# Crystals of space group P6_3mc that contain oxygen: screening by minimum direct gap

The aim is to identify, among 9 crystals of space group P6_3mc that contain oxygen, a crystal with a minimum direct gap within 0.1 eV of 2.4 eV. The minimum direct gap is obtained with r2SCAN in the unnamed plane-wave code for a single candidate at a time.

Earlier calculations provide the formation energy for every candidate. These values are given in the following table.

| candidate | formation energy (eV/atom) |
|---|---|
| TiGeO4 | −2.46 |
| Zn2CdO3 | −1.44 |
| SrGeO3 | −2.35 |
| CuCNO | −0.17 |
| SrPbO3 | −1.65 |
| SrSnO3 | −2.20 |
| HfGeO4 | −2.59 |
| YAlCO | −1.88 |
| La4CdS6O | −2.43 |

The selection is guided by a trend found earlier for crystals of space group P6_3mc that contain oxygen: those with a higher formation energy tend to have a smaller minimum direct gap.

1. The first calculation concerns SrGeO3, and the result is 4.2 eV.
2. Being too high, this result points to a crystal with a higher formation energy. The choice falls on Zn2CdO3 (−1.44 eV/atom), which yields 0.5 eV.
3. A straight line through the preceding two results points to a formation energy of about −1.91 eV/atom. The candidate nearest this value is YAlCO (−1.88 eV/atom), for which 2.5 eV is obtained.

This crystal therefore meets the requirement, and the search ends.